Which of 14 point defects in crystals that contain zinc has a maximum gap near the Fermi level of 1.76 eV, within 0.06 eV? We calculate the maximum gap near the Fermi level one candidate at a time with HSE06 in the unnamed code.

Earlier calculations give the following values of distance to the site's neighbours for the candidates:

| candidate | crystal structure | defect | mean distance to neighbours (Å) |
|---|---|---|---|
| Zn3P2 | P4_2/nmc | Ag-doped, cell of 40 atoms | 2.50 |
| KZn2BBr2O3 | R32 | As-doped, cell of 36 atoms | 2.03 |
| Ba3ZnN2O | P4/mmm | P-doped, cell of 28 atoms | 2.13 |
| La2Zn2SbAsO2 | P4mm | In-doped, cell of 32 atoms | 2.92 |
| ZnGa2S4 | P-42m | As-doped, cell of 28 atoms | 2.42 |
| HgZnTe2 | I-42d | Bi-doped, cell of 32 atoms | 2.78 |
| ZnCd5Se2S4 | Cm | Cl-doped, cell of 24 atoms | 2.77 |
| Cu2ZnSnSe4 | I-42m | Hf-doped, cell of 40 atoms | 2.53 |
| ZnGeP2 | I-42d | Cd-doped, cell of 40 atoms | 2.52 |
| Mg2ZnSe2S | Cmc2_1 | As-doped, cell of 48 atoms | 2.60 |
| ZnTe | P6_422 | 16.7% Hg | 2.99 |
| ZnAg2I4 | Pmn2_1 | Ga-doped, cell of 28 atoms | 2.82 |
| Zn2PN3 | Cmc2_1 | 8.33% Sb | 1.94 |
| ZnCu2SiTe4 | I-42m | S-doped, cell of 32 atoms | 2.35 |

For point defects in crystals that contain zinc, earlier results show that the maximum gap near the Fermi level is mostly smaller where the distance to the site's neighbours is larger. We let this guide the search. Candidate one: Ga-doped ZnAg2I4. Result: 1.40 eV. The result is below the target, which points to a crystal with a smaller distance to the site's neighbours. For As-doped Mg2ZnSe2S, with a distance to the site's neighbours of 2.60 Å, the value obtained is 1.79 eV. The result is close enough to 1.76 eV, so we have found the crystal we were after.